## Adjusting share of Sc replaced by Al to set the band gap of Sc5InN6 (C2/m)

Target: a band gap of 4.209 eV (tolerance 0.200 eV) for Sc5InN6 (C2/m), adjusted through the share of Sc replaced by Al. Method: SCAN, VASP 6.6.1. The structures used in these calculations had previously been relaxed with r2SCAN. Calculations are available only at 0, 40, 60, 80 and 100 %.

The first run, at 0 %, gives 0.934 eV.

An end setting was used first and its value is too low. Only one side is left to search, and 60 % comes next, with 2.631 eV.

The value approached the target but did not reach it. The next run, at 80 %, yields 2.916 eV.

The previous change moved the value toward the target without reaching it. Continuing in the same direction, the run at 100 % gives 4.104 eV.

This is within the tolerance, and the search ends after four runs.